Finding the right biaxial strain in the (001) plane for the density of C (diamond)

For C (diamond), we want a density of 3.590 g/cm³ (within 0.007 g/cm³) and ask which biaxial strain in the (001) plane gives it. Calculations with PBE in ABINIT 10.8.3 were used to find out. Our choice was restricted to the settings we could actually run, which were -2.25, -1.5, -0.75 and 0 %.

The first run, at -2.25 %, gives 3.640 g/cm³. Since stretching a crystal usually lowers its density and our value was too high, it made sense to try -1.5 % next. That run gave 3.592 g/cm³. This meets the target of 3.590 g/cm³ within the tolerance, which ends the search.